**Identifying a crystal with the target transverse speed of sound among crystals of three elements**

Candidates from 12 crystals of three elements are calculated one by one with PET-MAD-S 1.6 in UPET 0.3.1 until one has a transverse speed of sound of 1.99 km/s within 0.10 km/s. The mean nearest-neighbour distance of each candidate, known from earlier calculations, is listed below.

\begin{tabular}{lr}
\hline
candidate & mean nearest-neighbour distance (Å) \\
\hline
ScIrSb (P-62m) & 2.743 \\
TaV3C4 (Pm-3m) & 2.128 \\
CsRbH2 (R-3m) & 3.045 \\
AgBiF4 (Pmn2\_1) & 2.342 \\
ZrTi3Si4 (Cc) & 2.488 \\
TiIr2W (P4/mmm) & 2.731 \\
Zr3CN2 (I4/mmm) & 2.295 \\
BaW2O6 (C2/m) & 1.991 \\
Si22SnC (Amm2) & 2.260 \\
Ga5In3Sb8 (P3m1) & 2.697 \\
MoAsP (Cm) & 2.476 \\
Sr2HfSe4 (I4/mmm) & 2.708 \\
\hline
\end{tabular}

For crystals of three elements, earlier results indicate that the transverse speed of sound is mostly lower where the mean nearest-neighbour distance is larger. This guides the choice. The first candidate, MoAsP, gives 3.66 km/s. A larger mean nearest-neighbour distance should lower the result, so ScIrSb (2.743 Å) is calculated next, giving 1.96 km/s. This is the crystal sought, and the search ends.